### Identification of a crystal of prescribed density among crystals that contain silver

To find which of 9 crystals that contain silver has a density of 5.4 g/cm³ within 0.3 g/cm³, calculations with PET-MAD-S 1.6 in UPET were carried out candidate by candidate.

The mean atomic mass of each candidate is already known and is listed below.

| candidate | mean atomic mass (u) |
|---|---|
| CuAg5Ge2 (Pm) | 93.5 |
| CdAg2Au (P-3m1) | 131.3 |
| LiAg3 (P6_3/mmc) | 82.6 |
| Al2CuAg (P3m1) | 56.3 |
| AlAgS2 (I-42d) | 49.7 |
| BaAgSb (P6_3/mmc) | 122.3 |
| TaAg2 (P6_422) | 132.2 |
| K5AgS3 (P-62m) | 44.4 |
| In2Ag2Te3Se (C2) | 113.4 |

Among crystals that contain silver, a higher mean atomic mass has been found in earlier results to go mostly with a higher density, and the choice of candidates was guided accordingly.

First, CuAg5Ge2 was calculated, yielding a density of 9.4 g/cm³.

As the value exceeded the target, Al2CuAg, whose mean atomic mass is lower at 56.3 u, was calculated next and gave 6.2 g/cm³.

Drawing a straight line through the last two results gives a mean atomic mass of about 47.0 u. Calculation of K5AgS3, the nearest remaining candidate at 44.4 u, yielded 2.3 g/cm³.

According to a linear estimate, a mean atomic mass of about 53.9 u is required. The nearest candidate left is AlAgS2, at 49.7 u, which gave 3.9 g/cm³.

The search for a crystal with a target of 5.4 g/cm³ ended without success. It was inferred from the results and from the guiding rule that the mean atomic mass of such a crystal should lie between 49.7 u and 56.3 u. No untried candidate was available in this range, and the closest result recorded was Al2CuAg's, at 6.2 g/cm³.